Among 12 crystals that contain selenium, we search for one whose minimum direct gap equals 2.282 eV to within 0.070 eV. Each candidate is calculated in turn with WC in GPAW. Structural relaxation had been carried out beforehand with PBEsol, and these structures were used without change. Each candidate's mean atomic mass, known beforehand, appears in the table below.

\begin{tabular}{lr}
\hline
candidate & mean atomic mass (u) \\
\hline
Cd2SeS (Pmc2\_1) & 84 \\
Si3SnSe8 (P-4) & 70 \\
ZnHgSeS (R3m) & 94 \\
Ba2InSbSe5 (Cmc2\_1) & 101 \\
Mg6SeS5 (P3m1) & 32 \\
Hf3SnSe8 (P-4) & 107 \\
MgZn2Se3 (P3m1) & 65 \\
Mg5Te4Se (I-4) & 71 \\
Cd5Te4Se (I-4) & 115 \\
MgCdSeS (P3m1) & 62 \\
MgCd2Se3 (I-4m2) & 81 \\
Mg2SeS (P4/mmm) & 40 \\
\hline
\end{tabular}

Earlier results for crystals that contain selenium show that those with a higher mean atomic mass mostly have a smaller minimum direct gap. This trend guides the choice among the candidates.

A first calculation on Mg6SeS5 yields 2.632 eV.

This is too high, so a crystal with a higher mean atomic mass is chosen next: Mg2SeS, with a mean atomic mass of 40 u. It gives 2.264 eV.

The search thus ends with this crystal, which matches the target of 2.282 eV within the tolerance. In total it took two runs.